The aim is to find the pressure at which GeBi2Te2S2 (I-4m2) has a density of 6.776 g/cm³, to within 0.040 g/cm³. Each run uses r2SCAN+rVV10 in the unnamed code. Calculations are available only at 0, 2, 4, 6 and 8 GPa.

Run one is made at 0 GPa and gives 6.538 g/cm³. The value so far is too low. Since pressure raises the density, the next setting is 2 GPa. It gives 6.777 g/cm³. With the target at 6.776 g/cm³, the result falls within the tolerance. The search therefore stops.